The task is to find, among 11 crystals of four elements, a crystal whose volume per atom is 21.154 Å³ to within 0.400 Å³. Each candidate is calculated in turn with CHGNet 0.3.0, using the chgnet package.

Below you find the mean atomic mass of each candidate, taken as known before the search starts.

```
candidate,structure,mean atomic mass (u)
SrTi2PbO6,P4/mmm,49
SrTiRu2O6,P4/mmm,43
HfTiCN,R3m,63
InCuAu2Sn,P3m1,138
Cd3BiAs2N,P-6m2,101
VPbNO2,P4/mmm,61
Ti2CdNiO6,R3,36
HfSnPb2O6,Pmm2,81
ZnSiB2C,Pmn2_1,25
Ca2HfGeO6,P4/mmm,43
Ti2FeRuO6,R3,35
```

Earlier results for crystals of four elements show that those with a higher mean atomic mass mostly have a larger volume per atom, and we use this to guide the choice of candidates.

The calculation for VPbNO2, our first candidate, yields 11.967 Å³. The result lies below the target. Following the rule of thumb, we pick a crystal whose mean atomic mass is higher, namely InCuAu2Sn (138 u), and obtain 21.007 Å³. This crystal is therefore the one we were looking for, and the search ends here.